# Searching over the biaxial strain in the (0001) plane for a wanted mean nearest-neighbour distance of LaLuO3 (P3m1)

Which biaxial strain in the (0001) plane gives LaLuO3 (P3m1) a mean nearest-neighbour distance of 2.304 Å? A result within 0.001 Å counts as a hit. Runs are made with MACE-MPA-0+D3(BJ) in MACE 0.3.16. Only a fixed set of settings is available. These are 0, +1, +2 and +3 %.

We start at 0 %. The result is 2.297 Å. The result so far is too low. We know that stretching a crystal usually moves its atoms apart. So the next run uses +1 %. It gives 2.301 Å.

A straight line through the last two runs reaches the target at about +1.7 %. The nearest available setting is +2 %. It gives 2.304 Å. This value is close enough to the target. No further runs are needed.